This memo records a search for the share of Si replaced by B at which Si7GeSn2 (Cm) has a lattice parameter a of 20.80 Å, within 0.02 Å, using GFN1-xTB in tblite 0.8.0. Only the settings 0, 3.57, 7.14 and 14.29 % can be run.

A first calculation at 0 % returns 21.05 Å. Result of the first run, made at an extreme setting: too high. This leaves settings on one side only. 3.57 % is run next and gives 20.91 Å. By a linear estimate, the target lies at about 6.4 %. Running at the nearest available setting, 7.14 %, gives 20.80 Å. The result meets the target of 20.80 Å within tolerance. The search ends after three runs.